### Search among crystals of space group P-43m for a target Grüneisen parameter

The aim is to find, among 9 crystals of space group P-43m, a crystal whose Grüneisen parameter is 0.58 within 0.02. Each candidate is calculated in turn with PBE in VASP.

We list the Debye temperature of the candidates in the table below. The values are taken from earlier calculations.

| candidate | elastic Debye temperature (K) |
|---|---|
| Si3C5 | 1275.1 |
| AlB3N4 | 1436.0 |
| SiC7 | 1711.3 |
| Al4Sb3P | 319.2 |
| Si7C | 691.5 |
| SiGe7 | 353.6 |
| Si7Ge | 570.1 |
| Al4SbP3 | 436.4 |
| Al3BN4 | 1043.3 |

We rely on a trend found in earlier results for crystals of space group P-43m. A higher Debye temperature there mostly comes with a larger Grüneisen parameter. This trend informs which candidate to try.

The first candidate is AlB3N4, with a Grüneisen parameter of 0.99.

Too high a result calls for a lower Debye temperature. The candidate SiGe7, at 353.6 K, gives 0.78.

The result is above the target. A lower Debye temperature is chosen next: Al4Sb3P, with 319.2 K, which gives 0.59.

This crystal meets the target within the tolerance. The search is complete.